Here the goal is a mean nearest-neighbour distance of 2.587 Å for Ni2CuAu3Sn2 (Amm2), within 0.001 Å, and the setting to vary is strain along [100] under uniaxial stress. All runs use PBEsol in the unnamed plane-wave code. The available runs are at -3.6, -2.4, -1.2 and 0 %, and computing at any other setting was not possible.

A first run at -2.4 % yields 2.578 Å.

Given that stretching a crystal usually moves its atoms apart and that the result is too low, -1.2 % is next. That run returned 2.587 Å.

That matches 2.587 Å within tolerance, so the search is done.